This section looks for the pressure at which BaSrTi2O6 (Fm-3m) has a volume per atom of 12.312 Å³. A deviation of 0.030 Å³ is allowed. The calculations use PBE in Quantum ESPRESSO. The calculations can only be done at 0, 2.5, 5 and 7.5 GPa.

The first calculation is at 7.5 GPa. The result is 12.146 Å³. So far the result is too low. Since pressure lowers the volume per atom, the next setting should be 2.5 GPa. The run with 2.5 GPa gives 12.473 Å³. The last two runs define a straight line. This line reaches the target at roughly 5.0 GPa. The run at the nearest setting, 5 GPa, gives 12.304 Å³. The result matches 12.312 Å³ within the tolerance. So the search stops after three runs.